This search looks for the strain along [100] under uniaxial stress that gives Cu3Au3Sn2 (Amm2) a mean nearest-neighbour distance of 2.6702 Å, within 0.0007 Å. All runs use PBEsol in VASP. Only a fixed set of settings is available for runs, namely 0, +1.5, +3 and +4.5 %.

Starting at 0 %, we get 2.6564 Å. The value so far is too low. Since stretching a crystal usually moves its atoms apart, the next setting to try is +1.5 %, and it gives 2.6640 Å. A straight line through the last two runs reaches the target at about +2.7 %. The nearest available setting is +3 %, which gives 2.6686 Å. Going further in the same direction, the run at +4.5 % gives 2.6704 Å. With that, the result is inside the tolerance and no further runs are needed. Interpolating between the runs, we would expect exactly 2.6702 Å at about +4.33 %.